For 8 crystals that contain boron, the task is to find one whose formation energy equals -3.02 eV/atom within 0.03 eV/atom, by calculating the formation energy of single candidates in CP2K with PBE. The table below lists the mean nearest-neighbour distance of the candidates, as determined in earlier calculations.

```
candidate          mean nearest-neighbour distance (Å)
LuNi2B2C (I4/mmm)                                1.848
ReB2 (P6_3/mmc)                                  1.958
In3BAs2P2 (R3m)                                  2.391
AlB2AsP2 (I-4m2)                                 2.099
Nb3B2 (P4/mbm)                                   2.231
LuScB2O6 (R-3)                                   1.553
CoW2B2 (Immm)                                    2.096
In5B2As3P4 (R3m)                                 2.390
```

Earlier results for crystals that contain boron show that those with a larger mean nearest-neighbour distance mostly have a higher formation energy. This is used to guide the choice of candidates.

ReB2 was calculated first and yielded -0.45 eV/atom. As the last result is too high, LuScB2O6, with a smaller mean nearest-neighbour distance (1.553 Å), was calculated next and gave -3.02 eV/atom. This is within the tolerance of the target, so this crystal is the one sought, and the search was ended after two runs.